This search covers 12 crystals that contain zinc. It seeks a maximum zone-centre phonon frequency without LO shift of 153.9 cm⁻¹ (tolerance 10.0 cm⁻¹) and calculates it with PET-MAD-S 1.6 in UPET for one candidate at a time. Each candidate's mean atomic mass is known beforehand, as listed below.

| candidate | mean atomic mass (u) |
|---|---|
| NbZn (P4/mmm) | 79.14 |
| Zn6Te5Se (P-3m1) | 92.44 |
| MgZn2Cd3S6 (P3m1) | 57.05 |
| Zn3Cd3Te4Se2 (P3m1) | 100.14 |
| ZnPb3Te3Se (R3m) | 143.59 |
| ZnPbSe2 (P-4m2) | 107.63 |
| Mg2Zn3Te4Se (Imm2) | 83.41 |
| ZnSnN2 (R3m) | 53.03 |
| ZnCd4Se5 (Imm2) | 90.99 |
| K2ZnCdSb2 (P-6m2) | 83.25 |
| ZnSn2Pb2Te5 (P4mm) | 135.52 |
| Zn2Ge2SbAsP2 (P1) | 66.83 |

Guide for crystals that contain zinc, from earlier results: a higher mean atomic mass mostly comes with a lower maximum zone-centre phonon frequency without LO shift. The search starts with NbZn, which gives 242.5 cm⁻¹. Too high. Next comes Zn6Te5Se, with a higher mean atomic mass of 92.44 u, giving 158.5 cm⁻¹. With this result the search is complete: this crystal meets 153.9 cm⁻¹.